The question was which of 12 crystals of 5 elements had a formation energy of −3.27 eV/atom, within 0.10 eV/atom. The formation energy was calculated with r2SCAN in GPAW, one candidate at a time. Before the search, the mean atomic mass of every candidate was available. These values are listed in the table that follows.

<table>
<tr><th>candidate</th><th>structure</th><th>mean atomic mass (u)</th></tr>
<tr><td>Mg2ZnCdSe2S2</td><td>C2/m</td><td>56.1</td></tr>
<tr><td>Li2HgSiTeSe3</td><td>P1</td><td>75.9</td></tr>
<tr><td>Ag2HgGeTe3Se</td><td>Ama2</td><td>118.8</td></tr>
<tr><td>Al4Cu2AsPSe4</td><td>C222</td><td>54.7</td></tr>
<tr><td>Al2Ga2SbAs2P</td><td>Cm</td><td>62.0</td></tr>
<tr><td>ZrHfTaNb2N5</td><td>Imm2</td><td>70.7</td></tr>
<tr><td>LaYTaNbO8</td><td>P2</td><td>52.5</td></tr>
<tr><td>MgZnCd3Te4Se</td><td>C222</td><td>101.6</td></tr>
<tr><td>Ag2HgSnTe2S2</td><td>Fmm2</td><td>106.8</td></tr>
<tr><td>Zr2Hf4SiGeO16</td><td>P-4m2</td><td>52.2</td></tr>
<tr><td>CuAgHgSnSe4</td><td>Aem2</td><td>100.8</td></tr>
<tr><td>MgZnSi2GeO8</td><td>Cm</td><td>26.7</td></tr>
</table>

Previous results had indicated that, among crystals of 5 elements, a higher mean atomic mass usually meant a higher formation energy, and candidates were chosen with this in view. The first candidate was ZrHfTaNb2N5, whose formation energy came out at −1.42 eV/atom. Too high a value led to Zr2Hf4SiGeO16, whose mean atomic mass of 52.2 u was lower. The calculation gave −3.25 eV/atom. The crystal examined last was accordingly the one being looked for.